It was to be found at which biaxial strain in the (0001) plane the volume per atom of PtSe2 (CdI2 type) comes to 19.775 Å³, within 0.020 Å³. For this, calculations were run with PBE+D3(BJ) in VASP 6.6.1. The answer has to be looked for among -1.5, -0.75, 0, +0.75 and +1.5 %, since runs are possible at these settings only.

First, a run at +1.5 % was made, giving 19.979 Å³. The run so far gave a value that is too high, and stretching a crystal usually gives it more volume. This points towards +0.75 %, which was run next and gave 19.878 Å³. A linear estimate from the last two runs puts the target at about -0.01 %, so the nearest setting available, 0 %, was used next. It gave 19.785 Å³. The target of 19.775 Å³ is met within the tolerance, so no further runs were needed.